The aim is to find the biaxial strain in the (001) plane at which ZnCdHgTe3 (Imm2) has a strain normal to the plane of 2.499 %, to within 0.500 %. Each run uses CHGNet 0.3.0 in the chgnet package. No setting other than -3, -1.5, +1.5 and +3 % is available for a run.

The first run, at +3 %, gives -5.381 %. The current result is too low, and a crystal that is stretched in a plane usually gets thinner across it. This points to -1.5 % as the next setting. The run there gives 2.605 %. The search ends here, after two runs. The result is within the tolerance.